Target: a transverse speed of sound of 2.479 km/s, within 0.070 km/s. The candidates are 13 crystals that contain germanium. We run PBEsol calculations in VASP 6.6.1, one crystal after another. For each candidate, the mean nearest-neighbour distance is known from earlier calculations. The table lists these values.

```
candidate          mean nearest-neighbour distance (Å)
HfSiGe4N8 (R3m)                                 1.9308
GeSn5C6 (P31m)                                  2.0906
Al4GeO8 (C2/m)                                  1.8011
Hf2SiGeO8 (P2/m)                                1.8907
HfZn2Ge (P4/mmm)                                2.7627
Rb2GeF6 (P-3m1)                                 2.0721
Na4SiGeO6 (Cm)                                  1.8820
ZnGeSn2O6 (R3)                                  2.0712
ZnBeGeSnP4 (I-4)                                2.2695
MgZnGeO4 (Imma)                                 1.8722
Zn3SiGe2N6 (C2/m)                               2.0095
Zr3Ge3N8 (R-3m)                                 2.0418
SrMg2InGe (I4mm)                                2.8693
```

Among crystals that contain germanium, a larger mean nearest-neighbour distance mostly goes with a lower transverse speed of sound. This comes from earlier results. It helps us pick the next candidate. We start with Zn3SiGe2N6. The result is 3.976 km/s. This is too high. So we pick a crystal with a larger mean nearest-neighbour distance: HfZn2Ge, at 2.7627 Å. It gives 2.441 km/s. The result is close enough to the target. So this crystal is the one we wanted.